# GaAlN2 (R3m): the biaxial strain in the (0001) plane required for a prescribed minimum direct gap

We sought the biaxial strain in the (0001) plane at which the minimum direct gap of GaAlN2 (R3m) reaches 2.586 eV, within 0.010 eV, using PBEsol calculations in Quantum ESPRESSO 7.5. Runs can be carried out only at -1.6, -0.8, 0, +0.8 and +1.6 %, with no intermediate settings.

At 0 %, the initial run returns 2.641 eV. Being too high, this value called for a second run to establish the direction, and at -0.8 % we find 2.691 eV. From a straight line through the last two points, the target should lie at roughly +0.88 %. The run at +0.8 %, the nearest setting available, yields 2.580 eV. The value is within the tolerance, which ends the search.